Which of 11 crystals of the CsCl type comes to an entropy at 298 K of 31.1 J/(K·mol of atoms), within 0.9 J/(K·mol of atoms)? Calculations with PET-OMAD-S in UPET 0.3.1, made one candidate at a time, answer this.

The table below lists the volume per atom of each candidate, taken from earlier calculations.

\begin{tabular}{lr}
\hline
candidate & volume per atom (Å³) \\
\hline
YCu & 20.1 \\
MgSc & 22.6 \\
ScAl & 18.7 \\
TaNb & 17.6 \\
LuPd & 19.6 \\
LuZn & 20.1 \\
MgAg & 17.7 \\
ScRh & 16.1 \\
MgTl & 23.5 \\
VCr & 11.9 \\
LiPd & 12.7 \\
\hline
\end{tabular}

Earlier results show a tendency among crystals of the CsCl type: a larger volume per atom mostly goes with a higher entropy at 298 K. This served as a guide for the choice. I began with MgSc, which gave 32.1 J/(K·mol of atoms). The value was too high. YCu has a smaller volume per atom (20.1 Å³) and gave 42.5 J/(K·mol of atoms). Contrary to the rule, YCu took the value further from the target, which shows that the volume per atom alone does not decide. To bring the value down, I chose TaNb, whose volume per atom is smaller at 17.6 Å³. Its result was 40.7 J/(K·mol of atoms). As the result was above the target, the next candidate needed a smaller volume per atom. LiPd, with 12.7 Å³, gave 28.1 J/(K·mol of atoms). To bring the value up, I chose ScRh, whose volume per atom is larger at 16.1 Å³. Its result was 31.4 J/(K·mol of atoms). That places the crystal within the tolerance, and the search among the candidates ended there.